At which pressure does ScAl3 (Cu3Au type) have a Fermi velocity of 8.22 ×10⁵ m/s, within 0.05 ×10⁵ m/s? To find out, we run LDA calculations in FLEUR at several settings. The calculations use crystal structures that had already been relaxed with another method, PBEsol. Here the available settings are 0, 5, 10, 15 and 20 GPa, and results exist for no others.

At 0 GPa, the first run gives a value of 7.45 ×10⁵ m/s. We started at one end of the available settings, and the value there is too low. Only the settings on the opposite side can help, so the next run uses 5 GPa and yields 7.93 ×10⁵ m/s. On a straight line through the last two points, the target lies at about 8.0 GPa. The closest setting we can use is 10 GPa, and there the result is 8.24 ×10⁵ m/s. With this result inside the tolerance, the search is finished.